The in-plane stress of Si3Sn (R3m) is to be brought to −1.034 GPa, with a tolerance of 0.200 GPa, by varying the biaxial strain in the (0001) plane. All values are obtained from PET-OMAD-S calculations in UPET 0.3.1. The settings at which a calculation may be performed are restricted to -1.5, -0.75, +0.75 and +1.5 %.

The search is begun at +0.75 %, where 1.081 GPa is found. It is known that more stretching needs more tensile stress. With the current value too high, the setting is therefore moved to −1.5 %, and −2.241 GPa is obtained. If the last two points are joined by a straight line, the target is met at roughly −0.68 %. At −0.75 %, the nearest setting that can be used, the result is −1.088 GPa. The target of −1.034 GPa is thus met within the tolerance, and the search is complete after three runs.